The problem is to find the biaxial strain in the (010) plane at which the minimum direct gap of NbPb2SbO6 (Amm2) reaches 1.959 eV, within 0.020 eV. Calculations with RPBE in VASP are used to answer it. Before these calculations, the structures were relaxed with a different method, PBE. The admissible settings for a run are -1, 0, +1 and +2 %. No other values can be treated.

We begin at 0 %, which yields 1.710 eV.

Because the value is too low and its dependence on the setting is not yet known, a second run follows at -1 %. It gives 1.593 eV.

Drawing a straight line through the two most recent points, we expect the target at roughly +2.1 %. The closest setting we can use is +2 %. It gives 1.952 eV.

This value is close enough to 1.959 eV, and the search is complete after three runs.